Nb3AsP2 (Cm): adjusting the biaxial strain in the (001) plane to set the mean nearest-neighbour distance

Runs with PBE in GPAW 26.7.0 were used to locate the biaxial strain in the (001) plane at which the mean nearest-neighbour distance of Nb3AsP2 (Cm) equals 2.5640 Å to within 0.0009 Å. Calculations can only be done at 0, +0.75, +1.5 and +2.25 %.

A first calculation at 0 % returns 2.5508 Å. So far the value is too low. The next setting follows from the fact that stretching a crystal usually moves its atoms apart, which points to +1.5 %. Its result is 2.5613 Å. The change was in the right direction but fell short, so I continued to +2.25 %, which gives 2.5658 Å. Settings +1.5 % and +2.25 % are neighbours, and their results enclose 2.5640 Å. Neither is close enough. The nearest result is 2.5658 Å, from +2.25 %. Drawing a straight line between the two, the target would be reached near +1.95 %.